The aim was to find the biaxial strain in the (001) plane at which the strain normal to the plane of Li2O (antifluorite) reached 0.267 %, within 0.040 %. Calculations with PBEsol in Quantum ESPRESSO 7.5 were used. Runs were possible only at -2, -1, +1 and +2 %.

The first run, at -2 %, gave 0.397 %. The last value came out too high. As a crystal that is stretched in a plane usually gets thinner across it, the appropriate side was clear, and +1 % produced -0.193 %.

A straight line through the last two runs reached the target at about -1.3 %. The nearest available setting, -1 %, gave 0.179 %. No setting met the tolerance. The target of 0.267 % lay between the results for -2 % and -1 %, two neighbouring settings, but neither result came within the tolerance. The closest was -1 %, at 0.179 %. A linear interpolation between the two results reached the target at about -1.4 %.

All runs described above are listed below in the order in which they were made.

```
strain (%)  normal strain (%)
-2                      0.397
1                      -0.193
-1                      0.179
```